# A numerical search through crystals that contain iodine for a wanted band gap

Which of 11 crystals that contain iodine has a band gap of 1.100 eV, within 0.070 eV? I calculate the band gap candidate by candidate with PBE+D3(BJ) in GPAW 26.7.0. For each candidate the formation energy is available from earlier calculations and is listed here.

| candidate | structure | formation energy (eV/atom) |
|---|---|---|
| As2SeSI2 | Pmn2_1 | -0.35 |
| ZrI4 | P2/c | -1.28 |
| LuTlPI | R3m | -1.04 |
| CdGeI4 | Pm | -0.77 |
| Sb4SeS3I4 | Pm | -0.54 |
| SbSeI | Pnma | -0.48 |
| MnI2 | P4/mmm | -0.26 |
| WMoAs2I2 | Pm | 0.00 |
| TiPbI3Cl3 | P3 | -1.26 |
| SrZrC2I2 | Cm | -0.81 |
| CdHgI2Br2 | P-4m2 | -0.76 |

Earlier results for crystals that contain iodine show that those with a higher formation energy mostly have a smaller band gap. I use this to guide the choice of the next candidate. The first candidate is SbSeI, which gives 1.316 eV. The value is above the target. I move to As2SeSI2, whose formation energy is higher (-0.35 eV/atom), and obtain 1.111 eV. The result is close enough to 1.100 eV, so this crystal is my answer.